Among 10 crystals that contain antimony, one with an effective electron mass of 0.559 mₑ, within 0.030 mₑ, was sought. Candidates were calculated one after another with PBEsol, using Quantum ESPRESSO.

The following table lists the band gap of every candidate, as obtained in earlier calculations.

| candidate | band gap (eV) |
|---|---|
| Al3Ga3InSb7 (Cm) | 0.437 |
| TiCoSb (half-Heusler) | 1.109 |
| Ca3SbN (Pm-3m) | 0.332 |
| Li3SbO4 (I4/mmm) | 1.903 |
| NaSbF6 (Fm-3m) | 4.971 |
| Ca2SbCl (P3m1) | 1.350 |
| Al3InSb2As2 (Fmm2) | 0.469 |
| Ba2TaSbO6 (R-3) | 1.749 |
| CuAgSb2S4 (Pmn2_1) | 0.837 |
| Al6GaSb7 (I-4m2) | 0.914 |

In earlier results for crystals that contain antimony, those with a larger band gap tended to have a larger effective electron mass. Candidates were chosen with this in mind. The search began with Al3InSb2As2, which gave 0.081 mₑ. To raise the value, Ca2SbCl was calculated next, its band gap being 1.350 eV and thus larger. The result was 0.339 mₑ. A linear estimate from the last two results placed the target near a band gap of 2.101 eV. The closest candidate left was Li3SbO4, with 1.903 eV, which gave 0.584 mₑ. With this result the crystal sought was found, and no further candidates were calculated.